What strain along [1-100] under uniaxial stress brings the density of Ti2Ta2NbC5 (R3m) to a target value

The question is at which strain along [1-100] under uniaxial stress the density of Ti2Ta2NbC5 (R3m) reaches 9.81 g/cm³, within 0.01 g/cm³. I answered it with calculations using LDA in SIESTA. The available runs are at -3, -2, -1 and 0 %, and computing at any other setting was not possible.

The first run, at 0 %, gives 9.75 g/cm³. The value so far is too low. Since stretching a crystal usually lowers its density, the next setting to try is -2 %, which gave 9.86 g/cm³. From a linear estimate through the last two runs, the target should be near -1.1 %. The closest available setting, -1 %, gives 9.81 g/cm³. That is within tolerance of the target, so the search stops here.